Which of 14 crystals of space group R3m has a band gap of 4.31 eV, to within 0.20 eV? The band gap is obtained candidate by candidate from HSEsol calculations in the unnamed code. The crystal structures were relaxed beforehand with PBEsol. The candidates and their previously known mean atomic mass are as follows.

| candidate | mean atomic mass (u) |
|---|---|
| Mg4Se3S | 46 |
| AlGa3Sb4 | 90 |
| Zn3Hg2S5 | 76 |
| GaIn4Sb3As2 | 104 |
| Tl8Te2SeC4S | 128 |
| BaSrTi2O6 | 42 |
| Al2GaInBN5 | 32 |
| Ti3CO8 | 24 |
| Al3In2Sb5 | 92 |
| In8As4P3N | 83 |
| Al4SbAsP2 | 46 |
| Zn4Se3S | 66 |
| GaAlN2 | 31 |
| Al2GaTlBAs5 | 71 |

In earlier work on crystals of space group R3m, crystals with a higher mean atomic mass were mostly found to have a smaller band gap. The search uses this tendency to select candidates.

For the first candidate, Tl8Te2SeC4S, the calculation gives 0.00 eV.

As the result falls short of the target, the next candidate has a lower mean atomic mass. This is Mg4Se3S, at 46 u, which gives 3.53 eV.

By a linear estimate, the target corresponds to a mean atomic mass of about 28 u. GaAlN2, whose mean atomic mass of 31 u is nearest among the remaining candidates, yields 3.95 eV.

This is too low, so a crystal with a lower mean atomic mass is taken next: Ti3CO8, whose mean atomic mass is 24 u. It gives 4.39 eV.

The result matches the target of 4.31 eV within the tolerance, so this is the crystal that was looked for.